There are 11 crystals with the rock-salt structure that contain sulfur to choose from. We want one whose formation energy is −0.53 eV/atom, to within 0.08 eV/atom. The formation energy is calculated for each candidate in turn, with UPET 0.3.1 at the PET-OMat-S level. For each candidate, the mean nearest-neighbour distance is known from earlier calculations. The table lists these values.

<table>
<tr><th>candidate</th><th>mean nearest-neighbour distance (Å)</th></tr>
<tr><td>GeS</td><td>2.72</td></tr>
<tr><td>LuS</td><td>2.69</td></tr>
<tr><td>ScS</td><td>2.61</td></tr>
<tr><td>NiS</td><td>2.36</td></tr>
<tr><td>ZrS</td><td>2.61</td></tr>
<tr><td>ZnS</td><td>2.55</td></tr>
<tr><td>SrS</td><td>3.03</td></tr>
<tr><td>LaS</td><td>2.94</td></tr>
<tr><td>CuS</td><td>2.43</td></tr>
<tr><td>YS</td><td>2.76</td></tr>
<tr><td>HgS</td><td>2.79</td></tr>
</table>

Among crystals with the rock-salt structure that contain sulfur, a larger mean nearest-neighbour distance mostly goes with a lower formation energy. This comes from earlier results. It helps us pick the next candidate.

Candidate 1 is CuS. It gives −0.08 eV/atom. Too high. We move to a larger mean nearest-neighbour distance and try ZnS (2.55 Å). The result is −0.50 eV/atom. This crystal meets the target of −0.53 eV/atom within the tolerance. We stop here, after two runs.